The following runs, performed with PBE in the unnamed code, seek the biaxial strain in the (10-10) plane that brings the density of ZnS (P6_3mc) to 3.918 g/cm³, with a tolerance of 0.007 g/cm³. Calculations are available only at the following settings: 0, +1, +2 and +3 %.

Starting at 0 %, the value obtained is 4.011 g/cm³. So far the result is too high. It is known that stretching a crystal usually lowers its density. The search therefore moves to +1 %, which yields 3.962 g/cm³. A straight line through the last two runs reaches the target at about +1.9 %. The nearest available setting is +2 %, which gives 3.914 g/cm³. This lies within the tolerance around the target of 3.918 g/cm³, and the search ends after three runs.